## Finding the right share of Fe replaced by Pd for a chosen volume per atom in FeCoNi (P3m1)

We look for the share of Fe replaced by Pd that gives FeCoNi (P3m1) a volume per atom of 11.083 Å³, within 0.050 Å³. Each run is a PET-OMat-S calculation in UPET. Runs were possible at a fixed set of settings only. These were 0, 33.3, 66.7 and 100 %.

The first run is at 33.3 %. It gives 11.212 Å³. That is too high. One run does not show which way to go, so we try 0 %. It gives 11.091 Å³. This is close enough to the target of 11.083 Å³. The search stops after two runs.